### Setting the biaxial strain in the (0001) plane so that Ga4C3 (R-3m) has the required density

The density of Ga4C3 (R-3m) is to be brought to 6.13 g/cm³, within 0.01 g/cm³, by choosing the biaxial strain in the (0001) plane. Each run is an r2SCAN calculation in the unnamed plane-wave code. Calculations can only be run at the following settings: -1.6, -0.8, 0, +0.8 and +1.6 %.

Starting at 0 %, the calculation gives 6.06 g/cm³. The value so far is too low. Since stretching a crystal usually lowers its density, the next setting to try is -0.8 %, which gives 6.14 g/cm³. The result agrees with the target of 6.13 g/cm³ within the tolerance, so no further runs are needed. Interpolation between the runs puts the exact value of 6.13 g/cm³ at about -0.700 %.